To find which of 11 crystals that contain chlorine reaches a minimum direct gap of 3.82 eV, to within 0.10 eV, the candidates go through LDA calculations in Quantum ESPRESSO one at a time. The atomic positions and cell shapes were taken from r2SCAN relaxations done beforehand.

The mean atomic masses of all candidates are known from the start:

```
candidate,mean atomic mass (u)
BaCl2 (Pnma),69.41
AgCl (rock salt),71.66
Rb2SeCl6 (Fm-3m),51.40
CsTlCl3 (Fm-3m),88.73
Ca4Cl5F3 (P-43m),32.88
CsClO3 (R3m),43.27
Rb2SnCl6 (Fm-3m),55.82
Ca4ClF7 (Pm),27.40
CsICl2 (R-3m),82.68
KClO3 (P2_1/m),24.51
SrCl2 (fluorite),52.84
```

The search is guided by earlier results for crystals that contain chlorine, in which a higher mean atomic mass usually came with a smaller minimum direct gap. First up is CsClO3, which gives 5.23 eV. The result lies above the target. We move to a crystal with a higher mean atomic mass, BaCl2 (69.41 u), and get 4.78 eV. That is too high, so the next candidate should have a higher mean atomic mass: CsICl2, at 82.68 u. It gives 2.35 eV. If the last two results are joined by a straight line, the target falls at a mean atomic mass of roughly 74.65 u. Of the remaining crystals, AgCl (71.66 u) is nearest, and it yields 2.75 eV. Across four runs, the results and the guiding rule narrowed the likely mean atomic mass of the wanted crystal to between 69.41 u and 71.66 u. Yet the list of untried candidates holds none in that range. The search therefore closes with BaCl2 as the closest result, at 4.78 eV.